Using PBEsol in the unnamed plane-wave code, the elastic constant C33 was calculated for one candidate at a time, to find which of 17 crystals that contain nitrogen reaches 840.9 GPa, within 30.0 GPa. Previous calculations already provide the volume per atom for all candidates. They are collected in the table.

```
candidate	structure	volume per atom (Å³)
Zr3HfN4	P4/mmm	11.697
TaW2CN2	P-6m2	10.301
TaNbVN3	P-6	10.469
ZrTaNb2N4	P-6m2	10.723
Sc2GaN3	P-3m1	10.555
Ga6AsPN4	P3m1	14.290
ZrNbN	P3m1	14.565
Hf2SN2	P6_3/mmc	13.928
Y3AlN4	P3m1	15.854
HfTi2N3	P-3m1	10.034
ZrSn2N4	R3m	13.338
TaN	wurtzite	12.773
CrMo3N4	P-6m2	9.329
HfMoN	P3m1	13.452
MgSn3C4N8	R-3m	14.484
TaNb5N6	P-6m2	10.437
Ta3VN4	P-6m2	10.122
```

Earlier results for crystals that contain nitrogen show that those with a larger volume per atom mostly have a lower elastic constant C33. This guides the choice of the next candidate. First in line is TaNb5N6. Its elastic constant C33 is 671.3 GPa. Since the value is too low, the next candidate should have a smaller volume per atom. That is HfTi2N3, at 10.034 Å³, and it yields 490.4 GPa. Here HfTi2N3 moved the result away from the target, against expectation from the rule of thumb. The volume per atom alone does not settle it, and we go on. Since the value is too low, the next candidate should have a smaller volume per atom. That is CrMo3N4, at 9.329 Å³, and it yields 829.5 GPa. That matches the target of 840.9 GPa, and the search ends with this crystal.